**Target volume per atom for AlGaB3N5 (R3m) and the biaxial strain in the (11-20) plane that yields it**

For AlGaB3N5 (R3m), the biaxial strain in the (11-20) plane is changed until the volume per atom comes to 7.800 Å³, within 0.020 Å³. Method: PET-OMat-S. Program: UPET. Runs are available only at -1.5, -0.75, 0, +0.75 and +1.5 %.

At 0 %, the first run gives 7.976 Å³. The value so far is too high. Since stretching a crystal usually gives it more volume, the next setting is −1.5 %. It gives 7.804 Å³. This is within the tolerance. The search ends.